At which biaxial strain in the (001) plane does the mean nearest-neighbour distance of GeSnO3 (C2/m) reach 1.9481 Å, within 0.0004 Å? Calculations with PET-OMat-S+D3(BJ) in UPET 0.3.1 answer this. Calculations can be done at -1.5, -0.75, 0, +0.75 and +1.5 % and at no other setting.

The first run, at 0 %, gives 1.9464 Å. It is known that stretching a crystal usually moves its atoms apart. With the current value too low, the search continues at +1.5 %, which yields 1.9505 Å. The last two runs, joined by a straight line, point to about +0.62 %. At +0.75 %, the nearest setting available, the result is 1.9482 Å. This is within the tolerance, and the search ends.